I look among 14 crystals of four elements for one with a minimum direct gap of 3.2 eV, within 0.1 eV. Each candidate is calculated separately with PBE in VASP. Here is the volume per atom of each candidate, as known from previous calculations.

| candidate | structure | volume per atom (Å³) |
|---|---|---|
| SrTiAl2O6 | R32 | 10.41 |
| Be4CdTeS4 | R3m | 18.19 |
| LuZnAlC2 | P-4m2 | 14.23 |
| AlGa5As2P4 | P3m1 | 22.09 |
| Na6IClO2 | P4/mmm | 19.98 |
| Sc2GaInN4 | R3m | 14.29 |
| ScAlBi2O6 | Imm2 | 13.13 |
| AlGaSbAs | R3m | 26.70 |
| Ba2ScTaO6 | Amm2 | 14.52 |
| Al4In4SbAs7 | Pm | 27.16 |
| Zr2HfTiO8 | Cm | 13.76 |
| CdHgC2S6 | R-3 | 21.26 |
| ZnIn2SnO6 | R-3 | 12.94 |
| MgScGaO4 | R3m | 11.60 |

In earlier results for crystals of four elements, the volume per atom and the minimum direct gap mostly move in opposite directions: a larger volume per atom usually means a smaller minimum direct gap. I let this guide the search. Starting with Na6IClO2, I find 2.0 eV. Too low. The next candidate should have a smaller volume per atom, so I pick ScAlBi2O6 (13.13 Å³), which gives 2.1 eV. I need a higher value, so I go to a crystal with a smaller volume per atom. For MgScGaO4, with 11.60 Å³, I get 3.1 eV. This is the crystal I was after, which ends the search.